This section looks for a crystal among 10 crystals of space group P-4m2 that contain sulfur whose band gap is 0.7 eV, within 0.1 eV. Candidates are calculated one after another with r2SCAN+rVV10 in VASP.

Listed below is the mean nearest-neighbour distance of the candidates, as found in earlier calculations.

\begin{tabular}{lr}
\hline
candidate & mean nearest-neighbour distance (Å) \\
\hline
Hg2SeS & 2.5923 \\
Hg2TeS & 2.6516 \\
Mg2TeS & 2.5559 \\
Mg2SeS & 2.4818 \\
Cd2SeS & 2.5728 \\
Zr3HfS8 & 2.5329 \\
Cd2TeS & 2.6316 \\
Zn2TeS & 2.4357 \\
HgPbS2 & 2.6415 \\
Zn2SeS & 2.3654 \\
\hline
\end{tabular}

Earlier results for crystals of space group P-4m2 that contain sulfur show that those with a larger mean nearest-neighbour distance mostly have a smaller band gap. This guides the choice of candidates.

For Cd2TeS, the first candidate, the result is 0.9 eV. Too high. The search turns to Hg2TeS, whose mean nearest-neighbour distance of 2.6516 Å is larger, and finds 0.0 eV. The last two results, joined by a straight line, point to a mean nearest-neighbour distance near 2.6360 Å. Next is HgPbS2, whose mean nearest-neighbour distance of 2.6415 Å is the closest remaining. The result is 0.7 eV. With this result, the search has found its crystal.